The question was at which strain along [11-20] under uniaxial stress the volume per atom of Ga2AsP (R3m) reached 22.361 Å³, within 0.009 Å³. We answered it with PBE calculations in the unnamed plane-wave code. The available settings were 0, +0.5, +1 and +1.5 %. No others could be used.

The first run was at 0 %. It gave 22.241 Å³. So far the result was too low. It is known that stretching a crystal usually gives it more volume. That pointed to +0.5 % as the next setting. The run gave 22.301 Å³.

The linear estimate from the last two runs was about +1.00 %. The nearest setting we could use was +1 %. There the value was 22.364 Å³. That fell within the tolerance. No further run was needed.

The table below lists all runs in the order they were made.

```
strain (%)	volume per atom (Å³)
0	22.241
0.5	22.301
1	22.364
```